Which of these 12 crystals that contain tin has an effective electron mass of 0.553 mₑ? We accept anything within 0.040 mₑ and check candidates one by one with LDA calculations in SIESTA 5.4.2. We took the structures as relaxed with r2SCAN+rVV10 and did not relax them again.

From earlier calculations, we already know the minimum direct gap of each candidate:

```
candidate  structure  minimum direct gap (eV)
MgSnO2        P4/nmm                    1.743
Sn8TeSe7          Cm                    0.876
PtSnS4          C2/m                    1.229
Si3SnO6           R3                    1.733
Sr2GeSnF8       P4mm                    3.650
SnBiSbTe4       R-3m                    0.380
HfSnO3           R-3                    3.091
SnPb3O6           R3                    2.023
Ge3SnO6           R3                    3.131
Sn8TeS7           Cm                    0.966
MgSnS2        P4/nmm                    0.892
Ca2GeSnF8       P4mm                    3.722
```

For crystals that contain tin, earlier results suggest that a larger minimum direct gap mostly goes with a larger effective electron mass. That tells us which candidate to try.

First up is Sr2GeSnF8, with an effective electron mass of 0.733 mₑ.

Too high. HfSnO3, whose minimum direct gap is 3.091 eV, is smaller in minimum direct gap and gives 0.966 mₑ.

With HfSnO3 we actually got further from the target, which the rule of thumb didn't predict. Clearly the minimum direct gap doesn't decide everything. Since the value is too high, we look for a smaller minimum direct gap. MgSnO2, at 1.743 eV, gives 0.579 mₑ.

This result is close enough to 0.553 mₑ, which makes it the crystal we were after.